Our task is to find, among 12 films that contain lanthanum, a crystal whose ionisation energy is 3.745 eV, within 0.100 eV. We use PBE in VASP 6.6.1 and calculate one candidate after another.

Each candidate's band gap is known from earlier calculations, as shown in this table:

```json
[
  {"candidate": "La2ScFeO6(11-20)", "crystal structure": "P-6m2", "film": "7.6 Å", "band gap (eV)": 0.241},
  {"candidate": "LaLu2ScO6(11-20)", "crystal structure": "–", "film": "8 Å, Sc at the surface", "band gap (eV)": 2.659},
  {"candidate": "CsLaNF(11-20)", "crystal structure": "R3m", "film": "7.7 Å", "band gap (eV)": 0.721},
  {"candidate": "NaCaLaI6(11-20)", "crystal structure": "P312", "film": "11.9 Å", "band gap (eV)": 2.516},
  {"candidate": "LaAsO3(001)", "crystal structure": "P2_1/m", "film": "6.1 Å", "band gap (eV)": 3.061},
  {"candidate": "La2Br3Cl3(0001)", "crystal structure": "–", "film": "9 Å, Br at the surface", "band gap (eV)": 3.117},
  {"candidate": "LaCuTeO(100)", "crystal structure": "P4/nmm", "film": "4.2 Å", "band gap (eV)": 0.914},
  {"candidate": "NaLaTi2O6(100)", "crystal structure": "I-42m", "film": "5.5 Å", "band gap (eV)": 3.121},
  {"candidate": "RbLaCl4(11-20)", "crystal structure": "R-3m", "film": "10.2 Å", "band gap (eV)": 3.923},
  {"candidate": "LaCl3(0001)", "crystal structure": "–", "film": "9 Å, Cl at the surface", "band gap (eV)": 3.648},
  {"candidate": "LaLu2YO6(11-20)", "crystal structure": "–", "film": "8 Å, Y at the surface", "band gap (eV)": 2.614},
  {"candidate": "LaAgO2(11-20)", "crystal structure": "P6_3/mmc", "film": "5.8 Å", "band gap (eV)": 2.076}
]
```

Earlier results tell us something useful about films that contain lanthanum: when the band gap is larger, the ionisation energy is mostly higher as well. This guides which candidate we pick.

The first candidate is RbLaCl4(11-20), which gives 6.852 eV. Too high. So we look for a smaller band gap and choose LaAgO2(11-20), at 2.076 eV. Its result is 3.920 eV. To bring the value down, we go to a crystal with a smaller band gap: LaCuTeO(100), at 0.914 eV. This gives 3.594 eV. This search ends without finding the crystal we wanted. According to the results so far and the rule we used to choose candidates, its band gap should lie between 0.914 eV and 2.076 eV. None of the untried candidates has a band gap in that range. Over all three runs, the closest result was the one for LaCuTeO(100), at 3.594 eV.